For ZrHf2Se5S (P3m1), we are looking for the biaxial strain in the (0001) plane that gives a volume per atom of 22.390 Å³ within 0.060 Å³. Each run is an LDA calculation in VASP 6.6.1. We can carry out the calculations at -1.6, -0.8, 0, +0.8 and +1.6 %, and at no other settings.

The first run, at 0 %, gives 23.006 Å³. So far the result is too high. Since stretching a crystal usually gives it more volume, we moved to -1.6 % next, and that gave 22.417 Å³. With that inside the tolerance, we can stop. The search used two runs altogether.